At which biaxial strain in the (001) plane does the volume per atom of Pt4Si3Ge (Pm) reach 15.050 Å³, within 0.040 Å³? Calculations with PET-OMAD-S in UPET answer this. Only -3, -1.5, 0, +1.5 and +3 % are possible as settings for the runs.

The first run, at 0 %, gives 15.192 Å³. The current result is too high, and stretching a crystal usually gives it more volume. The search therefore continues with -3 %, which gives 14.776 Å³. By a linear estimate from the last two runs, the target lies at about -1.0 %. The next run uses the nearest setting, -1.5 %, and gives 14.972 Å³. Both -1.5 % and 0 % fall outside the tolerance, although the target of 15.050 Å³ lies between their results. They are neighbours, so no setting remains between them. The nearest result is that of -1.5 %, 14.972 Å³. A straight line through the two results meets the target near -1.0 %.